This section looks for a crystal among 10 crystals of space group P-3m1 whose band gap is 2.634 eV, give or take 0.100 eV. Candidates are calculated one by one with r2SCAN in VASP 6.6.1.

The table below summarizes what earlier calculations give for the formation energy of each candidate.

| candidate | formation energy (eV/atom) |
|---|---|
| Sc2GaN3 | −1.5197 |
| SrAl2C2 | −0.2808 |
| MgZnO2 | −2.2980 |
| HgPt2Te3 | −0.4084 |
| Bi2SbTe3 | −0.0197 |
| Ti4Ru2CN | −0.9505 |
| KNaBr2 | −1.9549 |
| ZrRu2N3 | −0.3548 |
| AgPtBi2 | −0.1444 |
| La2ScAl3O9 | −3.5126 |

For crystals of space group P-3m1, a higher formation energy has mostly gone along with a smaller band gap in earlier results. That trend guides which candidate to try.

First up is AgPtBi2, which gives 0.000 eV.

The last result is too low, which points to a crystal with a lower formation energy. For MgZnO2, with −2.2980 eV/atom, we get 2.604 eV.

That settles it: this is the crystal the search set out to find.